**Matching a wanted mean nearest-neighbour distance within crystals of three elements**

The task is to pick out, from 8 crystals of three elements, one with a mean nearest-neighbour distance of 2.2618 Å within 0.0200 Å. The candidates are calculated singly with PBE in VASP 6.6.1.

Here is the mean atomic mass of each candidate, which we already know:

| candidate | mean atomic mass (u) |
|---|---|
| CsNaF2 (P4/mmm) | 48 |
| LiAlO2 (R3m) | 16 |
| TiCuGe (Cmcm) | 61 |
| Si5GeC6 (P3m1) | 24 |
| RbZnF3 (cubic perovskite) | 42 |
| RbAlH4 (I-4m2) | 19 |
| HfNb2C3 (Immm) | 67 |
| YCo2Ge2 (I4/mmm) | 70 |

For crystals of three elements, past results suggest that a larger mean nearest-neighbour distance usually comes with a higher mean atomic mass. We pick candidates with that in mind.

We began with LiAlO2, whose mean nearest-neighbour distance comes out at 1.8955 Å.

That is too low, so we moved to a crystal with a higher mean atomic mass: RbZnF3, at 42 u. It gives 2.2694 Å.

That matches the target of 2.2618 Å, so this crystal is our answer and the search is done.